**Target mean nearest-neighbour distance of ZrSeS (single layer) and the corresponding biaxial strain in its plane**

This memo sets out a search for the biaxial strain in its plane giving ZrSeS (single layer) a mean nearest-neighbour distance of 2.64 Å within 0.01 Å, using r2SCAN calculations in VASP. Runs are limited to -1.5, 0, +1.5 and +3 %, and no intermediate settings are available.

Starting at 0 %, the value obtained is 2.61 Å. With the current result too low, the search moves to +1.5 %, because stretching a crystal usually moves its atoms apart. The new value is 2.62 Å. The last step went the right way but not far enough, so the next run was at +3 %. It gives 2.64 Å. The result is within tolerance of the target of 2.64 Å, and the search closes here.